### On the share of Zr replaced by Hf required for a given density of ZrSiS (P4/nmm)

This section seeks the share of Zr replaced by Hf that brings the density of ZrSiS (P4/nmm) to 7.322 g/cm³ within 0.200 g/cm³, using a series of RPBE calculations in Quantum ESPRESSO. The set of settings at which calculations were possible is limited to 0, 25, 50, 75 and 100 %.

The first calculation, at 100 %, gives 7.744 g/cm³.

A value that is too high at an extreme setting leaves only one direction open. Accordingly, 75 % was examined next, and it gave 6.994 g/cm³. Between the adjacent settings 75 % and 100 % the result passes the target of 7.322 g/cm³, but neither lies within the tolerance. The nearest result is that of 75 %, namely 6.994 g/cm³. By linear interpolation, the target would be reached at about 86 %.